The task: find the share of In replaced by Al at which In2AsP (Cm) has a lattice parameter b of 7.1971 Å, give or take 0.0300 Å. Each trial is an r2SCAN calculation run in VASP 6.6.1. Only the settings 0, 25, 62.5, 75 and 100 % are open to us, so we work with these.

As a starting point we take 62.5 %, which gives 7.0180 Å. Since the result is too low and one point says nothing about the trend, we also try 0 %. This gives 7.3532 Å. The last two runs define a straight line that meets the target at around 29 %. At 25 %, the closest setting, we get 7.2085 Å. This meets the target of 7.1971 Å within the tolerance, which took three runs in all.